At which pressure does the change in volume per atom of AlN (wurtzite) come to −8.12 %? The tolerance is 0.30 %. To answer this, I ran PBEsol calculations in Quantum ESPRESSO 7.5. Runs are possible only at the following settings: 5, 10, 15 and 20 GPa.

The first run, at 15 GPa, gives −6.35 %.

So far the value is too high. A single run cannot show the direction. The next run is at 5 GPa. It gives −2.34 %.

A linear estimate from the last two runs puts the target near 19.4 GPa. The closest setting I can use is 20 GPa. The result there is −8.10 %.

This result is within the tolerance of the target. The search ends here.

Here are all the runs in the order they were carried out.

| pressure (GPa) | change in volume (%) |
|---|---|
| 15 | −6.35 |
| 5 | −2.34 |
| 20 | −8.10 |